In this example we have 11 crystals of space group C2/m and want to find one whose mean nearest-neighbour distance is 1.9617 Å, within 0.0300 Å. The mean nearest-neighbour distance is calculated for one candidate at a time, using r2SCAN in the unnamed code.

The table below gives the mean atomic mass of each candidate, a value we already know before the search begins.

| candidate | mean atomic mass (u) |
|---|---|
| Mg4Zn2CdO7 | 32 |
| WPb2O5 | 85 |
| Mg2Nb2O7 | 31 |
| Hf6Al2CN | 115 |
| Si3SnO8 | 28 |
| Cs3La2LuS6 | 87 |
| Sc3Ga4InO12 | 36 |
| Y2ScAu3O6 | 76 |
| AlCuAg | 66 |
| Cd5PbS6 | 80 |
| AlGa2Cu3S6 | 46 |

Earlier results for crystals of space group C2/m show that those with a higher mean atomic mass mostly have a larger mean nearest-neighbour distance as well, and we can use this to guide our choice.

1. A first calculation for Hf6Al2CN gives 2.3783 Å.
2. The result is too high. Following our rule, we turn to WPb2O5, which has a lower mean atomic mass of 85 u, and obtain 1.9787 Å.

That is close enough to 1.9617 Å, which makes this crystal the one we wanted. We needed two runs to find it.